Among 9 films with (10-10) faces, one is sought whose electron affinity equals 4.232 eV within 0.100 eV. The candidates are calculated one after the other with PBE in Quantum ESPRESSO 7.5. The band gap of each candidate is known from earlier calculations and is listed below.

| candidate | crystal structure | film | band gap (eV) |
|---|---|---|---|
| Cd2TeSe(10-10) | – | 8 Å, Te at the surface | 1.0 |
| In2AsN(10-10) | – | 8 Å, N at the surface | 0.2 |
| AlInSe3(10-10) | R32 | 7.8 Å | 1.0 |
| ScAl3O6(10-10) | P-3m1 | 10.9 Å | 3.1 |
| InN(10-10) | wurtzite | 6.2 Å | 0.6 |
| Na2LiF3(10-10) | P-3m1 | 11.0 Å | 5.1 |
| Al3Ga3Sb3As2P(10-10) | P31m | 12.5 Å | 0.6 |
| CuCl(10-10) | wurtzite | 9.9 Å | 1.3 |
| GeC(10-10) | wurtzite | 14.1 Å, H-capped | 2.5 |

The choice is guided by earlier results for films with (10-10) faces: where the band gap is larger, the electron affinity mostly takes a smaller value.

Starting with AlInSe3(10-10), the calculated electron affinity is 4.662 eV. As the value exceeds the target, the next candidate should have a larger band gap. This is CuCl(10-10), at 1.3 eV, which gives 4.183 eV. As this agrees with the target value of 4.232 eV within the tolerance, this crystal is the one sought.